At what biaxial strain in the (001) plane does the in-plane stress of PbTiO3 (P4mm) come to −1.6 GPa, to within 0.3 GPa? I looked for it with r2SCAN, run in the unnamed code. At the moment the only settings I can compute are -2, -1, +1 and +2 %.

I started at +2 %. That gives 2.5 GPa. The current value is too high. The relevant fact here is that more stretching needs more tensile stress. Following it, the next setting is −1 %. That run gives −1.5 GPa. This one is within the tolerance. The search is finished.